Finding the biaxial strain in the (100) plane that gives CrW2MoN4 (Cm) a chosen mean nearest-neighbour distance

Which biaxial strain in the (100) plane gives CrW2MoN4 (Cm) a mean nearest-neighbour distance of 2.116 Å, within 0.001 Å? Runs with PET-OMat-S in UPET settle it. The search is limited to -1.5, -0.75, 0, +0.75 and +1.5 %, as runs at other settings are not possible.

The first run, at -0.75 %, gives 2.111 Å. So far the result is too low. Because stretching a crystal usually moves its atoms apart, the search moves to 0 %, which gives 2.113 Å. Right direction, too short a step. The next run goes on to +0.75 % and gives 2.116 Å. This is within the tolerance of the target, so the search ends.